### Search over strain along [11-20] under uniaxial stress for a chosen mean nearest-neighbour distance of SiC (P6_3mc)

Target: a mean nearest-neighbour distance of 1.873 Å for SiC (P6_3mc), within 0.001 Å. Calculations with PBEsol in GPAW search over strain along [11-20] under uniaxial stress. The search is limited to runs at -2, -1, 0, +1 and +2 %.

Run one: 0 %, with 1.888 Å.

The value so far is too high. Since stretching a crystal usually moves its atoms apart, the next run uses −2 %, which gives 1.873 Å.

That is close enough to 1.873 Å, within tolerance, so no further run is made.